The aim here is to find the biaxial strain in the (110) plane at which CdO (zinc blende) has a volume per atom of 17.196 Å³, to within 0.030 Å³. The runs were done with PBE in Quantum ESPRESSO. Calculations are available only at the following settings: -2, -1, 0, +1 and +2 %.

The first run, at 0 %, gives 17.052 Å³. The value so far is too low. Since stretching a crystal usually gives it more volume, the next setting to try is +1 %, which gives 17.188 Å³. This is within the tolerance of the target, so the search stops here after two runs.